Which of 8 crystals of space group R-3m that contain oxygen has an elastic constant C44 of 102 GPa, within 1 GPa? The elastic constant C44 is calculated with PET-OMat-S in UPET, one candidate at a time.

Values of volume per atom from earlier calculations are available for all candidates and are shown in the following table.

```
candidate   volume per atom (Å³)
Li3PdOs3O8                10.595
AuSbO2                    17.747
AlInAu2O4                 13.303
AuAsO2                    14.887
Al2CO                     10.149
AuPO2                     13.366
AlCuO2                    10.198
InAgO2                    15.383
```

Earlier results for crystals of space group R-3m that contain oxygen show that those with a larger volume per atom mostly have a lower elastic constant C44. This guides the choice of candidates.

First, AlCuO2 is calculated. Its elastic constant C44 is 33 GPa. To bring the value up, Al2CO is chosen for its smaller volume per atom of 10.149 Å³. It yields 102 GPa. This is the crystal the search was looking for.